Screening crystals of space group Pnma for a target net spin moment per atom outside the frozen 4f shells

We search 15 crystals of space group Pnma for one with a net spin moment per atom outside the frozen 4f shells of 0.99 μB to within 0.10 μB, computing each candidate in turn with PBE+U in VASP 6.6.1. The table lists the volume per atom for every candidate, taken from previous calculations.

```json
[
  {"candidate": "DyCrO3", "volume per atom (Å³)": 11.4},
  {"candidate": "EuErLuO4", "volume per atom (Å³)": 14.3},
  {"candidate": "TmCrO3", "volume per atom (Å³)": 11.1},
  {"candidate": "SmMnO3", "volume per atom (Å³)": 12.2},
  {"candidate": "GdDyPt", "volume per atom (Å³)": 25.7},
  {"candidate": "PrGdIn", "volume per atom (Å³)": 31.1},
  {"candidate": "SmVO3", "volume per atom (Å³)": 12.1},
  {"candidate": "EuDyCuS3", "volume per atom (Å³)": 21.9},
  {"candidate": "PrNiO3", "volume per atom (Å³)": 11.7},
  {"candidate": "TmCoO3", "volume per atom (Å³)": 10.2},
  {"candidate": "GdDyAl", "volume per atom (Å³)": 26.9},
  {"candidate": "ErCoO3", "volume per atom (Å³)": 10.3},
  {"candidate": "EuEr2O4", "volume per atom (Å³)": 14.5},
  {"candidate": "EuTmMnC2", "volume per atom (Å³)": 16.3},
  {"candidate": "TbVO3", "volume per atom (Å³)": 11.7}
]
```

Guided by earlier results for crystals of space group Pnma, in which the net spin moment per atom outside the frozen 4f shells is mostly larger where the volume per atom is larger, the search proceeds accordingly.

For GdDyPt, the first candidate, the net spin moment per atom outside the frozen 4f shells comes out as 2.49 μB.

Too high: the next candidate needs a smaller volume per atom. EuEr2O4, at 14.5 Å³, yields 1.00 μB.

EuEr2O4 gives 1.00 μB, which meets the target of 0.99 μB. In total, two runs were needed.